Searching crystals that contain bromine for a chosen maximum zone-centre phonon frequency without LO shift

Here are 9 crystals that contain bromine. We want one whose maximum zone-centre phonon frequency without LO shift comes to 72.93 cm⁻¹, within 10.00 cm⁻¹. Candidates are calculated one after another with PBE in Quantum ESPRESSO. The volume per atom of every candidate is known from previous calculations. Here they are.

| candidate | structure | volume per atom (Å³) |
|---|---|---|
| Cs2BrF | P4/mmm | 33.5 |
| RbGeIBr2 | P4/mmm | 37.1 |
| RbSnIBr2 | P4/mmm | 43.3 |
| GePbBr4 | C2/m | 31.3 |
| RbPbIBr2 | P4/mmm | 45.7 |
| Cs2PtBr6 | Fm-3m | 37.3 |
| LiBr | NiAs type | 20.8 |
| Ag2HBr | P4/nmm | 19.8 |
| Cs2IBr | P4/mmm | 46.4 |

In earlier results for crystals that contain bromine, those with a larger volume per atom mostly had a lower maximum zone-centre phonon frequency without LO shift. This rule shapes which candidate comes next.

Starting with RbPbIBr2, we get 86.34 cm⁻¹.

That is too high, so the next candidate should have a larger volume per atom. The choice is Cs2IBr, whose volume per atom is 46.4 Å³. It gives 72.61 cm⁻¹.

It lies within the tolerance, so this is the crystal that was sought. The search took two runs.